My question here is which of 14 crystals of four elements reaches an elastic constant C12 of 125 GPa, with a tolerance of 5 GPa. I answered it by calculating candidates one after another with PBEsol in VASP 6.6.1.

Earlier calculations provide the formation energy of every candidate, and I collect them here.

\begin{tabular}{lr}
\hline
candidate & formation energy (eV/atom) \\
\hline
Sc2SeSO (P6\_3mc) & -2.34 \\
Cd2SiSnP4 (I-4) & -0.14 \\
CdHg3TeS3 (P3m1) & -0.24 \\
Al2CuAgO4 (P-6m2) & -2.11 \\
HfPtRuSi2 (I-4m2) & -0.83 \\
YInCd2O5 (P6\_3/mmc) & -1.92 \\
SrZnNF (P4/nmm) & -1.61 \\
La2MnCdO6 (R-3) & -2.57 \\
Cs2CdPbI6 (Fm-3m) & -1.14 \\
MgZn2CdO4 (R3m) & -1.64 \\
Na2CdSiS4 (I-42m) & -0.88 \\
Y2Sc5InN8 (P4/mmm) & -1.69 \\
Al3GaSb2As2 (P-4m2) & -0.24 \\
SrTiAl2O6 (P4/mmm) & -2.75 \\
\hline
\end{tabular}

Earlier results for crystals of four elements show that those with a higher formation energy mostly have a lower elastic constant C12. I use this to guide the choice of the next candidate.

For Al2CuAgO4, the first candidate, I obtain 82 GPa. The result is below the target. Moving to a lower formation energy, I took SrTiAl2O6, at -2.75 eV/atom, which gives 142 GPa. The straight line through the previous two points meets the target at a formation energy near -2.57 eV/atom. I chose La2MnCdO6, at -2.57 eV/atom, as the nearest remaining candidate and found 127 GPa. This is the crystal I was looking for, so the search ends here, after three runs.